Which of the crystals that contain cobalt has the wanted volume per atom

We search 12 crystals that contain cobalt for one whose volume per atom equals 11.459 Å³ within 0.200 Å³. Each candidate in turn gets a calculation with EAM in LAMMPS 22 Jul 2025. For every candidate, we already know the mean atomic mass, listed here:

```json
[
  {"candidate": "Fe2CoPd (Cmcm)", "mean atomic mass (u)": 69.26},
  {"candidate": "CoNi2Pd2 (R3m)", "mean atomic mass (u)": 77.83},
  {"candidate": "Co2NiPd (Cmmm)", "mean atomic mass (u)": 70.74},
  {"candidate": "AlCoAg (half-Heusler)", "mean atomic mass (u)": 64.59},
  {"candidate": "Fe2Co3Ni (Pmm2)", "mean atomic mass (u)": 57.86},
  {"candidate": "FeCoNiPt (P4mm)", "mean atomic mass (u)": 92.14},
  {"candidate": "CoMo15 (Pm-3m)", "mean atomic mass (u)": 93.64},
  {"candidate": "FeCo2Ni (P-6m2)", "mean atomic mass (u)": 58.10},
  {"candidate": "FeCoNi2 (P4/mmm)", "mean atomic mass (u)": 58.04},
  {"candidate": "Co3Ni4Cu3 (P3m1)", "mean atomic mass (u)": 60.22},
  {"candidate": "Co3Au (Cu3Au type)", "mean atomic mass (u)": 93.44},
  {"candidate": "Co2Ni2CuPd3 (Pmm2)", "mean atomic mass (u)": 77.26}
]
```

The choice follows a trend from earlier results for crystals that contain cobalt: those with a higher mean atomic mass mostly have a larger volume per atom.

The first candidate, Co3Au, gives 12.613 Å³. The result lies above the target. We therefore turn to FeCoNiPt, whose mean atomic mass of 92.14 u is lower, and obtain 11.847 Å³. Since the value is too high, we choose CoNi2Pd2, with a lower mean atomic mass of 77.83 u. The calculation gives 12.812 Å³. Here the rule of thumb fails: CoNi2Pd2 moves away from the target, which shows that the mean atomic mass is only part of the picture. Since the value is too high, we choose Fe2CoPd, with a lower mean atomic mass of 69.26 u. The calculation gives 12.227 Å³. From a straight line through the last two results, the target corresponds to a mean atomic mass of about 58.01 u. Of the crystals left, FeCoNi2 (58.04 u) fits best and returns 11.148 Å³. A linear estimate gives a mean atomic mass of about 61.27 u. Co3Ni4Cu3 comes nearest among the remaining candidates, with 60.22 u, and its result is 11.320 Å³. With this result, the search has found the crystal it needs.